### Searching crystals that contain gallium for a given formation energy

I wanted one of 12 crystals that contain gallium with a formation energy of -0.45 eV/atom, within 0.08 eV/atom. The candidates were calculated one by one with LDA in SIESTA 5.4.2. These are the mean nearest-neighbour distance values from earlier calculations, one per candidate:

| candidate | structure | mean nearest-neighbour distance (Å) |
|---|---|---|
| Ga6AsP3N2 | P1 | 2.094 |
| Ga3AsPN | P2_1 | 2.103 |
| GaInSb2 | P3m1 | 2.684 |
| AlGa3Pb2O8 | P1 | 1.879 |
| ZnGa | P4/mmm | 2.550 |
| AgGaS2 | P-6m2 | 2.349 |
| Na3Sc3Ga2N6 | P-6 | 2.008 |
| V2Ga | I4/mmm | 2.534 |
| GaIn3 | Cmmm | 3.018 |
| Mn3GaC | Pm-3m | 2.023 |
| ZnGaInSe4 | I-4 | 2.453 |
| Sc4GaN5 | R3m | 2.035 |

Earlier results for crystals that contain gallium show that a larger mean nearest-neighbour distance mostly goes with a higher formation energy, so that's a useful guide for picking the next candidate.

Starting with GaIn3, the calculated formation energy is 0.03 eV/atom. That's too high, so next is a crystal with a smaller mean nearest-neighbour distance: GaInSb2, at 2.684 Å. It gives -0.08 eV/atom. Too high. Moving to a smaller mean nearest-neighbour distance, the next candidate is ZnGa (2.550 Å), which gives 0.12 eV/atom. ZnGa went in the opposite direction to what the mean nearest-neighbour distance suggested, so the mean nearest-neighbour distance is only a rough guide. Since the result is above the target, I picked a crystal with a smaller mean nearest-neighbour distance, AgGaS2 with 2.349 Å, and got -0.17 eV/atom. A straight line through the last two results puts the target at a mean nearest-neighbour distance of about 2.155 Å. Of the candidates left, Ga3AsPN is closest (2.103 Å), and it gives -0.45 eV/atom. This crystal fits -0.45 eV/atom, which means the search is over after five runs.